Which of these 15 crystals that contain potassium has a formation energy of -1.391 eV/atom, within 0.100 eV/atom? We find out by running PBEsol in GPAW 26.7.0 on one candidate at a time.

Here is the mean nearest-neighbour distance for each candidate, taken from earlier calculations.

| candidate | structure | mean nearest-neighbour distance (Å) |
|---|---|---|
| KNb2BiO6 | I-42m | 2.1360 |
| K9Te3H2F | P-3m1 | 2.8371 |
| KYNb2O6 | I-42m | 2.1108 |
| KBaH3 | cubic perovskite | 2.5082 |
| K2NiF4 | I4/mmm | 2.1722 |
| KLaTe2 | R-3m | 3.2797 |
| KNa2ScF6 | Fm-3m | 2.2684 |
| RbKSn2O3 | R-3m | 2.3211 |
| KScSn2O6 | P4/mmm | 2.1475 |
| KCNO | R3m | 1.5944 |
| K3Cu3Sb2 | R-3m | 2.8980 |
| KNa4CuSb2 | R-3m | 2.9405 |
| KSnBi | P6_3mc | 3.1804 |
| CsKPdF6 | F-43m | 2.1821 |
| K2HgAs | P6_3/mmc | 3.2240 |

Among crystals that contain potassium, a larger mean nearest-neighbour distance mostly goes with a higher formation energy, judging by earlier results. That guides our choice here.

We start with KYNb2O6, and its formation energy comes out at -2.739 eV/atom.

That is too low, so we pick a crystal with a larger mean nearest-neighbour distance: K9Te3H2F, at 2.8371 Å, which gives -1.040 eV/atom.

We take a linear estimate through the last two results: a mean nearest-neighbour distance of about 2.6871 Å. The best match left is KBaH3, at 2.5082 Å, which gives -0.109 eV/atom.

That goes against the rule of thumb: KBaH3 takes us away from the target. Clearly mean nearest-neighbour distance isn't the whole story, so we continue. Since we're above the target, we try KNb2BiO6, with its smaller mean nearest-neighbour distance of 2.1360 Å. It gives -2.209 eV/atom.

A straight line through the last two results puts the target at a mean nearest-neighbour distance of about 2.2810 Å. Of the crystals left, KNa2ScF6 comes nearest, at 2.2684 Å, and gives -3.080 eV/atom.

The rule of thumb fails for KNa2ScF6, whose result moves away from the target. We note that mean nearest-neighbour distance isn't all that counts and keep going. Since we're below the target, we try RbKSn2O3, with its larger mean nearest-neighbour distance of 2.3211 Å. It gives -1.475 eV/atom.

That matches what we want, so this crystal is our answer.